The task is to find one of 8 crystals of space group Cm that contain phosphorus whose density is 4.74 g/cm³, within 0.05 g/cm³. The density is obtained from calculations with LDA in SIESTA, made for a single candidate at a time.

What is known in advance is the mean atomic mass of each candidate, set out below.

<table>
<tr><th>candidate</th><th>mean atomic mass (u)</th></tr>
<tr><td>BSb2AsP2</td><td>65.2</td></tr>
<tr><td>AlGaIn4As3P3</td><td>72.8</td></tr>
<tr><td>AlSb2AsP2</td><td>67.9</td></tr>
<tr><td>Ga2AsP</td><td>61.3</td></tr>
<tr><td>Ga4BiSbAsP</td><td>89.4</td></tr>
<tr><td>Ga4B3P7</td><td>37.7</td></tr>
<tr><td>Ga2PN</td><td>46.1</td></tr>
<tr><td>GaIn4Sb3P2</td><td>95.6</td></tr>
</table>

Earlier results for crystals of space group Cm that contain phosphorus show that those with a higher mean atomic mass mostly have a higher density as well, and this guides the choice among the candidates.

A first calculation, for Ga4BiSbAsP, gives 5.86 g/cm³. Being too high, this points towards a lower mean atomic mass. The candidate Ga2PN, with a mean atomic mass of 46.1 u, gives 5.06 g/cm³. As the last result is too high, we move to Ga4B3P7, whose mean atomic mass is lower at 37.7 u, and obtain 3.95 g/cm³. The search ends after three runs without a crystal that meets the requirement. Both the values obtained and the guiding rule indicate that a mean atomic mass between 37.7 u and 46.1 u would be needed, yet no untried candidate has a mean atomic mass in that range. Of the crystals examined, Ga2PN came nearest, with 5.06 g/cm³.